To find which of 14 arsenic-doped crystals has a maximum gap near the Fermi level of 0.76 eV within 0.04 eV, I calculated the candidates one by one using CP2K at the LDA level.

Earlier calculations provide the following values of the change in volume per atom for the candidates.

```
candidate  crystal structure                                                                defect  change in volume (%)
Na4HgP2                 R-3m                                            As-doped, cell of 28 atoms                 0.659
Si3Ge2                    Cm                                            As-doped, cell of 30 atoms                 0.219
Mo2TeSe3                P3m1  As-doped, −1.5% biaxial strain in the (0001) plane, cell of 54 atoms                -0.995
CaCd2P2                P-3m1                                            As-doped, cell of 30 atoms                 0.657
Ge2Bi2Te5              P-3m1                                            As-doped, cell of 36 atoms                -1.927
Si7Ge                   Pmm2                                            As-doped, cell of 32 atoms                -0.289
Zn2TeSe                  R3m                                            As-doped, cell of 28 atoms                -0.456
SiGe3                    R3m                                            As-doped, cell of 28 atoms                 0.689
ZnS              zinc blende                                            As-doped, cell of 32 atoms                 0.874
MoTeSe                 P-6m2                                            As-doped, cell of 24 atoms                -1.604
Mo2Se3S                 P3m1                                            As-doped, cell of 24 atoms                -0.326
GaP              zinc blende                                            As-doped, cell of 32 atoms                 0.702
MoS2                P6_3/mmc                                            As-doped, cell of 24 atoms                -0.350
Ga3In2P5                Imm2                                            As-doped, cell of 30 atoms                 0.799
```

Earlier results show a tendency among arsenic-doped crystals: a larger change in volume per atom mostly goes with a larger maximum gap near the Fermi level. This served as a guide for the choice. A first calculation for As-doped MoS2 gave 0.44 eV. With the result too low, a larger change in volume per atom was called for, and As-doped CaCd2P2 (0.657 %) came next, giving 0.79 eV. With this result inside the tolerance, this crystal is the one sought, found after two runs.